**Target mean nearest-neighbour distance of TiV2W3N6 (Imm2): scan over strain along [001] under uniaxial stress**

The aim was to find the strain along [001] under uniaxial stress at which the mean nearest-neighbour distance of TiV2W3N6 (Imm2) reached 2.1365 Å, within 0.0003 Å. This was answered with PBE calculations in VASP 6.6.1. The set of settings was fixed in advance at -3, -1.5, 0, +1.5 and +3 %, so runs could be made at these values only.

The search began at −1.5 %, which gave 2.1211 Å. The value so far was too low. Since stretching a crystal usually moves its atoms apart, the next run used +1.5 %, which gave 2.1366 Å.

The value lay within the tolerance, which ended the search. By interpolation, 2.1365 Å itself corresponded to about +1.48 %.